### Finding the biaxial strain in the (010) plane that gives ZnHgS2 (Cm) a chosen mean nearest-neighbour distance

Using PBEsol in VASP, we look for the biaxial strain in the (010) plane that gives ZnHgS2 (Cm) a mean nearest-neighbour distance of 2.4003 Å, within 0.0010 Å. Only a discrete set of settings can be examined here, namely -1.5, -0.75, 0, +0.75 and +1.5 %.

The first run, at 0 %, gives 2.3967 Å. It helps here to recall that stretching a crystal usually moves its atoms apart. The value obtained so far is too low, so the next run uses +1.5 %, on the side this indicates, and yields 2.4099 Å.

A straight line through the last two runs reaches the target at about +0.41 %. The nearest setting available is +0.75 %, which gives 2.4033 Å. Neither 0 % nor +0.75 % gives a result within the tolerance, although the target of 2.4003 Å lies between them and they are neighbours among the available settings. Of the two, +0.75 % is closer, at 2.4033 Å. Drawing a straight line between the two results, one reaches the target at about +0.41 %.